**The maximum zone-centre phonon frequency without LO shift of BaCa2PbO (P4/mmm) versus the biaxial strain in the (100) plane, and where it meets the target**

The question is at which biaxial strain in the (100) plane the maximum zone-centre phonon frequency without LO shift of BaCa2PbO (P4/mmm) reaches 286.6 cm⁻¹, within 0.9 cm⁻¹. I answered it with calculations using PBE in SIESTA. Runs were only possible at -0.5, 0, +0.5 and +1 %, so the answer is limited to those points.

The first run, at +1 %, gives 269.0 cm⁻¹. With the first run at the end of the range already too low, the search could only move one way. Running 0 % gave 280.0 cm⁻¹. A straight line through the last two runs reaches the target at about -0.60 %. The nearest available setting is -0.5 %, which gives 287.1 cm⁻¹. That matches 286.6 cm⁻¹ within tolerance, so the search is done.